# Setting the volume per atom of Mo4Se7S (Cm) by variation of pressure

Calculations (r2SCAN+rVV10, VASP 6.6.1) are used to find at which pressure the volume per atom of Mo4Se7S (Cm) equals 19.6 Å³, to within 0.1 Å³. Calculations can be carried out at 0, 1, 2, 3 and 4 GPa and at no other settings.

The first run is made at 0 GPa. Result: 20.4 Å³. Result so far: too high. It is known that pressure lowers the volume per atom. Accordingly, 1 GPa was run next and gave 19.9 Å³. The linear estimate is about 1.6 GPa. Nearest setting: 2 GPa. Result: 19.6 Å³. This is within the tolerance, and the search ends.

The runs are summarised in the following table, in order of execution.

\begin{tabular}{lr}
\hline
pressure (GPa) & volume per atom (Å³) \\
\hline
0 & 20.4 \\
1 & 19.9 \\
2 & 19.6 \\
\hline
\end{tabular}